### Which of the crystals of space group Cmm2 has the wanted maximum zone-centre phonon frequency without LO shift?

This example searches 8 crystals of space group Cmm2 for a maximum zone-centre phonon frequency without LO shift of 487.32 cm⁻¹, within 20.00 cm⁻¹. Using GPAW with PBEsol, we calculate the candidates one by one. Earlier calculations already give the mean nearest-neighbour distance of each candidate, as listed in the table below.

\begin{tabular}{lr}
\hline
candidate & mean nearest-neighbour distance (Å) \\
\hline
Si5Sn3 & 2.472 \\
TaCu3As2I2 & 2.453 \\
Zr2GeSnO8 & 1.983 \\
Hf2GeSnO8 & 1.983 \\
Si5Ge3 & 2.379 \\
HfGe2SnO8 & 1.934 \\
Ti2GeSnO8 & 1.934 \\
Si2GeSnO8 & 1.823 \\
\hline
\end{tabular}

Earlier results for crystals of space group Cmm2 show that those with a larger mean nearest-neighbour distance mostly have a lower maximum zone-centre phonon frequency without LO shift, and this guides the choice of candidates.

1. The search starts with Ti2GeSnO8, which gives 784.95 cm⁻¹.
2. Too high. Si5Ge3, with a larger mean nearest-neighbour distance of 2.379 Å, comes next. It yields 482.33 cm⁻¹.

With this result the search ends: this crystal is the one that was looked for.